Searching films that contain magnesium for a wanted electron affinity

Which of 14 films that contain magnesium has an electron affinity of 1.62 eV, within 0.10 eV? We calculate the electron affinity for one candidate at a time with PW91 in GPAW. The crystal structures had been relaxed beforehand with PBE.

For reference, the following table lists the band gap of each candidate, taken from earlier calculations.

| candidate | crystal structure | film | band gap (eV) |
|---|---|---|---|
| MgCdS2(11-20) | P3m1 | 8.2 Å | 2.4 |
| MgO(001) | rock salt | 12.8 Å | 3.6 |
| Mg2TeS(010) | Cm | 10.8 Å | 2.3 |
| MgZn3Se2S2(11-20) | P3m1 | 6.0 Å | 2.4 |
| MgZnTe2(11-20) | P3m1 | 6.7 Å | 2.3 |
| MgTe(10-10) | wurtzite | 12.0 Å | 2.4 |
| MgZnCd2Te4(010) | Cm | 6.9 Å | 1.7 |
| MgSiN2(010) | Pna2_1 | 16.2 Å | 3.0 |
| Mg2SeS(11-20) | P3m1 | 8.3 Å | 3.1 |
| MgHgS2(11-20) | R3m | 8.3 Å | 1.7 |
| MgZnSe2(11-20) | P3m1 | 4.1 Å | 3.1 |
| MgHf2O5(001) | Cmcm | 10.5 Å | 3.6 |
| MgCu2O3(100) | Pmmn | 8.1 Å | 0.2 |
| MgZnO2(010) | Pmc2_1 | 17.0 Å | 2.1 |

Earlier work on films that contain magnesium suggests a helpful rule for them: where the band gap is larger, the electron affinity is mostly smaller. This guides the choice.

We begin with MgZnO2(010), whose electron affinity comes out as 4.34 eV. The last result is too high, which points to a crystal with a larger band gap. For MgO(001), with 3.6 eV, we get 1.67 eV. So this crystal is the one sought, found in two runs.